Which of 13 crystals that contain niobium has a formation energy of -0.4266 eV/atom within 0.0900 eV/atom? To answer this, the formation energy was calculated candidate by candidate using PBEsol in VASP. Each candidate is listed below with its mean atomic mass, which was available before the search.

\begin{tabular}{lr}
\hline
candidate & mean atomic mass (u) \\
\hline
LiNb2AgTe6 (C2/m) & 106.6 \\
Ti3NbSi8 (C222) & 38.4 \\
NbSnO4 (R-3m) & 45.9 \\
Li4TaNb3O12 (R3) & 34.0 \\
NbW2MoSi8 (Cmmm) & 65.1 \\
ScNbPb2O6 (Pmm2) & 64.8 \\
Ta2Nb4N3 (C2/m) & 86.2 \\
Nb2Mo3N5 (P-6m2) & 54.4 \\
YScTaNbO8 (P2) & 44.6 \\
Ta4NbV3C4 (Pm) & 84.8 \\
NbAu3Te3Se (R3m) & 143.2 \\
TiNb4CN4 (C2/m) & 48.8 \\
LaNbSn2O6 (R-3) & 56.5 \\
\hline
\end{tabular}

Among crystals that contain niobium, a higher mean atomic mass has mostly gone with a higher formation energy in earlier results, and the selection was made accordingly. For Ta2Nb4N3, the first candidate, the calculated formation energy is -1.0958 eV/atom. Since the value falls short of the target, LiNb2AgTe6 was taken next because of its higher mean atomic mass of 106.6 u. The result is -0.4356 eV/atom. The result matches the target of -0.4266 eV/atom within the tolerance, so this is the crystal sought.